Target: a mean nearest-neighbour distance of 2.1075 Å ± 0.0020 Å for Sr2TiRuO6 (P4/mmm). Setting varied: biaxial strain in the (001) plane. Method: optB88-vdW in SIESTA. Runs are available only at -3, -1.5, 0, +1.5 and +3 %.

The first run, at 0 %, gives 2.1180 Å. The current value is too high, and stretching a crystal usually moves its atoms apart. This points to -3 % as the next setting. It gives 2.0846 Å. A straight line through the last two runs reaches the target at about -0.9 %. The nearest available setting, -1.5 %, gives 2.1062 Å. The value falls inside the tolerance, and the search ends here.